Minimum direct gap of crystals of two elements: search for a target value

To find which of 11 crystals of two elements has a minimum direct gap of 3.71 eV within 0.09 eV, candidates are calculated singly with TASK in GPAW 26.7.0. Before these calculations, all structures had been relaxed with HSE06+D3. The table lists the known mean atomic mass of every candidate.

| candidate | structure | mean atomic mass (u) |
|---|---|---|
| AsCl5 | C2/m | 42.0 |
| Se2C | rutile | 56.7 |
| CS2 | rutile | 25.4 |
| Te2C | rutile | 89.1 |
| InSe | P6_3/mmc | 96.9 |
| GaS | R-3m | 50.9 |
| SeC | Pnma | 45.5 |
| CO2 | P4_2/mnm | 14.7 |
| WS2 | R3m | 82.7 |
| Sb2Se3 | Pnma | 96.1 |
| HgCl2 | CdI2 type | 90.5 |

Earlier results for crystals of two elements show that those with a higher mean atomic mass mostly have a smaller minimum direct gap. This trend guided the choice of candidates.

The search starts with Se2C, which gives 3.30 eV.

Since the value is below the target, SeC is chosen for its lower mean atomic mass of 45.5 u. Its result is 3.72 eV.

This crystal satisfies the target, and no further candidates are needed.